A target elastic constant C11 among crystals that contain hafnium

Among 10 crystals that contain hafnium, the aim is one with an elastic constant C11 of 313 GPa, give or take 9 GPa. The elastic constant C11 is calculated with MACE-MPA-0+D3(BJ) in MACE for one candidate after another.

Earlier calculations already give the formation energy of each candidate, as the table shows.

\begin{tabular}{lrr}
\hline
candidate & structure & formation energy (eV/atom) \\
\hline
ZrHf3O8 & R-3m & -3.6916 \\
ZrHfSeS3 & P3m1 & -1.5971 \\
Li2HfTeO6 & R3 & -2.3982 \\
HfTiPb2O6 & Fm-3m & -2.6341 \\
BaHfAl2O6 & P4/mmm & -3.0821 \\
Zr2Hf3S10 & P-3m1 & -1.6747 \\
Sr2HfPbO6 & Fm-3m & -2.7402 \\
Sr2HfTiO6 & P4/mmm & -3.4855 \\
HfO2 & P4\_2/nmc & -3.7658 \\
HfAl2PbO6 & P4/mmm & -2.7220 \\
\hline
\end{tabular}

Earlier results for crystals that contain hafnium show that those with a higher formation energy mostly have a lower elastic constant C11, which helps guide the choice.

1. A calculation for ZrHf3O8 opens the search and yields 392 GPa.
2. Above the target, then. Next in line is BaHfAl2O6, chosen for its higher formation energy of -3.0821 eV/atom, and it gives 286 GPa.
3. A straight line through the last two results puts the target at a formation energy of about -3.2374 eV/atom. Of the candidates left, Sr2HfTiO6 comes nearest (-3.4855 eV/atom), and it gives 313 GPa.

This is the crystal the search was looking for, found after three runs.